Choosing the pressure that gives Pd2PbO3 (Cmmm) a wanted density

At which pressure does the density of Pd2PbO3 (Cmmm) come to 9.61 g/cm³, within 0.06 g/cm³? This is answered with calculations in UPET 0.3.1, using PET-MAD-S 1.6. The available settings are limited to 0, 4, 8 and 12 GPa.

We begin with a run at 0 GPa. This gives 8.81 g/cm³. The current value is too low. From physics, pressure raises the density. The search therefore moves to 4 GPa. This run gives 9.24 g/cm³. By a linear estimate, the target lies at about 7.4 GPa. We take the nearest available setting, 8 GPa. The result is 9.63 g/cm³. That meets the target of 9.61 g/cm³. No further runs are needed.